## Search of crystals of space group P4/mmm that contain tin for a crystal of given maximum zone-centre phonon frequency without LO shift

This brief looks among 10 crystals of space group P4/mmm that contain tin for one with a maximum zone-centre phonon frequency without LO shift of 165 cm⁻¹, with a tolerance of 20 cm⁻¹. Runs use MACE-MPA-0 in MACE, one candidate at a time. Known volumes per atom from earlier calculations, one per candidate:

```
candidate   volume per atom (Å³)
In2Ag3Sn                  21.691
BaSnPb2O6                 15.991
BaSn3Pb2O9                14.210
CdSnSeS                   24.379
SrTi2SnSe6                24.710
LiLaSn2O6                 13.479
InCu6Sn                   14.416
InPd2Sn                   19.112
Sc2SnPbO6                 14.802
Zr2SnPbO6                 14.782
```

Guide for the choice: in earlier results for crystals of space group P4/mmm that contain tin, crystals with a larger volume per atom have mostly had a lower maximum zone-centre phonon frequency without LO shift. The search begins with BaSn3Pb2O9, with a maximum zone-centre phonon frequency without LO shift of 681 cm⁻¹. Above the target, so the next candidate should have a larger volume per atom. In2Ag3Sn, at 21.691 Å³, gives 103 cm⁻¹. The result is below the target. Next is InPd2Sn, whose volume per atom is smaller at 19.112 Å³. It gives 152 cm⁻¹. The result is close enough to 165 cm⁻¹. I take this crystal as the answer.